# Lattice parameter a of Ti2Sn (P6_3/mmc) as a function of pressure

Target for Ti2Sn (P6_3/mmc): lattice parameter a of 4.6349 Å, tolerance 0.0050 Å. The setting varied is pressure. Calculations use PBEsol in VASP 6.6.1. Runs are possible only at 0, 2.5, 5, 7.5 and 10 GPa.

The first calculation, at 0 GPa, returns 4.6920 Å.
As pressure usually shortens the lattice parameters, a value that is too high calls for a step toward 5 GPa. That run gives 4.6361 Å.
That meets the target of 4.6349 Å within tolerance. Search closed after two runs.